### Among crystals that contain scandium, a crystal with the wanted formation energy

The task is to find, among 10 crystals that contain scandium, a crystal with a formation energy of -1.9946 eV/atom within 0.1000 eV/atom. We calculate one candidate after another with r2SCAN, using the unnamed plane-wave code.

From earlier calculations, I already know the volume per atom of every candidate:

```
candidate           volume per atom (Å³)
YScAlGaN4 (Pm)                     13.29
YScTa2O8 (P2)                      12.17
Y3ScPt4Bi4 (P-43m)                 24.53
Sc2Ge2Te4Se (Cm)                   28.46
Sc5In2N7 (C2/m)                    11.73
LiScO2 (P6_3/mmc)                  12.47
Sc2PC2 (I4/mmm)                    12.72
CsScW2O8 (P-3m1)                   20.03
ScAl3O6 (R-3)                       9.79
Sc2O3 (P-3m1)                      10.99
```

Among crystals that contain scandium, a larger volume per atom mostly goes with a higher formation energy, according to earlier results. This guides which candidate I pick next.

The first candidate is Sc2Ge2Te4Se, and its formation energy is -0.8333 eV/atom.

To bring the result down, we look for a crystal with a smaller volume per atom. CsScW2O8, at 20.03 Å³, gives -2.7095 eV/atom.

The last two results suggest, by a straight line, a volume per atom of about 23.24 Å³ for the target. Among the candidates left, Y3ScPt4Bi4 (24.53 Å³) is nearest, and its result is -1.1447 eV/atom.

The search toward the target of -1.9946 eV/atom ends without a match. Based on the results and the rule I follow, the volume per atom should lie between 20.03 Å³ and 24.53 Å³, but none of the candidates I have not yet tried falls there. The closest value belongs to CsScW2O8: -2.7095 eV/atom.